We look for the strain along [010] under uniaxial stress that brings the volume per atom of TiSi (Cmmm) to 14.57 Å³, to within 0.01 Å³, calculating with MACE-MPA-0 in MACE 0.3.16. Calculations were possible only at -1, 0, +1 and +2 %.

The first run, at 0 %, gives 14.43 Å³. The value so far is too low. Since stretching a crystal usually gives it more volume, the next setting should lie on the side that corrects this, so we try +1 %, which gives 14.50 Å³.

A linear estimate from the last two runs puts the target near +2.0 %, so we run at +2 %, the closest setting available, and get 14.57 Å³. Since the result now agrees with the target within the tolerance, no further runs are needed.